Tuning the density of GaInSbP (P3m1) by biaxial strain in the (0001) plane

The aim is to find the biaxial strain in the (0001) plane at which the density of GaInSbP (P3m1) reaches 4.891 g/cm³, within 0.006 g/cm³. Calculations with PET-OMat-S in UPET are used to answer this. Because the runs were restricted to -0.5, 0, +0.5 and +1 %, intermediate settings are not considered here.

The first run, at 0 %, gives 4.967 g/cm³. As the result is too high and stretching a crystal usually lowers its density, the search moves to +0.5 %. That run gives 4.928 g/cm³. A straight line through the last two runs reaches the target at about +0.97 %. The nearest available setting is +1 %, which gives 4.889 g/cm³. In total three runs were needed, as this result falls within the tolerance.